For ScAg (CsCl type), I searched for the pressure that sets its volume per atom to 18.20 Å³, within 0.09 Å³, using r2SCAN in the unnamed code. I could only run the calculations at 0, 2.5, 5, 7.5 and 10 GPa, so the answer has to come from those settings.

My first run, at 0 GPa, gives 19.91 Å³. So far the value was too high. It is well established that pressure lowers the volume per atom, so the next setting to try was 2.5 GPa, and it gave 19.40 Å³. Drawing a straight line through the last two results, I expect the target near 8.4 GPa. I ran the closest available setting, 7.5 GPa, and got 18.54 Å³. Fitting a straight line to the last two runs points to about 9.5 GPa. The nearest setting, 10 GPa, gives 18.18 Å³. This falls within the tolerance, and I stopped there.